**Selection of a crystal with a chosen Debye temperature from crystals of four elements**

Among 10 crystals of four elements, one is sought whose Debye temperature equals 607.4 K to within 20.0 K. Candidates are calculated one by one with LDA in GPAW 26.7.0.

The mean atomic mass of each candidate is already known and is listed below.

| candidate | structure | mean atomic mass (u) |
|---|---|---|
| Ba2TaSbO6 | Fm-3m | 67 |
| Y3ScPt4Sb4 | P-43m | 132 |
| MgZnGe2O6 | R3 | 33 |
| NaNbSeS | P-6m2 | 57 |
| BaTaNO2 | P4/mmm | 73 |
| LiGa2CuTe4 | I-4 | 90 |
| AlInCdSe4 | I-4 | 81 |
| Lu2VPO8 | I-4m2 | 47 |
| Ba2AgAuBi2 | P-6m2 | 166 |
| CaTaNO2 | P4/mmm | 53 |

For crystals of four elements, earlier results indicate that the Debye temperature is mostly lower where the mean atomic mass is higher. This serves as a guide.

The search starts with Ba2AgAuBi2, which gives 181.0 K. This is too low, so a crystal with a lower mean atomic mass is next: NaNbSeS, with 57 u. It gives 395.9 K. Since the value is too low, the search moves to a lower mean atomic mass. MgZnGe2O6, with 33 u, gives 615.0 K. The search is complete. This crystal is the one that was looked for.